Finding the strain along [0001] under uniaxial stress that gives YScAlN3 (P3m1) a chosen c-axis lattice thermal conductivity at 300 K

Calculations with PBEsol in VASP 6.6.1 are used to find the strain along [0001] under uniaxial stress at which YScAlN3 (P3m1) has a c-axis lattice thermal conductivity at 300 K of 6.9 W/(m K). A deviation of up to 0.1 W/(m K) is accepted. A run can be set up at -2, -1, 0, +1 and +2 %, but not at any other setting.

The first setting is 0 %, and it gives 7.7 W/(m K). Too high so far. To learn the direction, a second run is made at −2 %, giving 8.9 W/(m K). By a linear estimate from the last two runs, the target lies at about +1.3 %. The next run uses the nearest setting, +1 %, and gives 7.1 W/(m K). The target is still ahead in the same direction. The next run is at +2 %. It gives 6.5 W/(m K). The target of 6.9 W/(m K) falls between two neighbouring settings, +1 % and +2 %. Neither result is close enough. The closer of the two is +1 %, which gives 7.1 W/(m K). Drawing a straight line between the results, the target corresponds to about +1.3 %.